Among 9 crystals that contain germanium, I want one whose band gap is 4.15 eV, within 0.20 eV. I run LAK in VASP, one candidate after another. I relaxed all crystal structures with PBEsol before these calculations.

Each candidate with its known mean atomic mass:

| candidate | structure | mean atomic mass (u) |
|---|---|---|
| MgGeO3 | C2/c | 28.99 |
| Ni3SiGe | Cmcm | 55.36 |
| ScInSiGeO7 | P1 | 33.86 |
| MgGeO3 | Pnma | 28.99 |
| SiGeSn | C2/m | 73.14 |
| Si3GeO8 | C2 | 23.74 |
| LiAg2Ge | Heusler | 73.83 |
| ZrSi5Ge5C | Cm | 50.57 |
| NaRhGe3 | I4mm | 68.76 |

Earlier results for crystals that contain germanium show that those with a higher mean atomic mass mostly have a smaller band gap. I use this to choose candidates.

I start with LiAg2Ge. Its band gap comes out at 0.00 eV. Too low a result was obtained, and the next candidate, ScInSiGeO7, was picked for its lower mean atomic mass of 33.86 u. Its result is 4.18 eV. This crystal fits, which ends the search.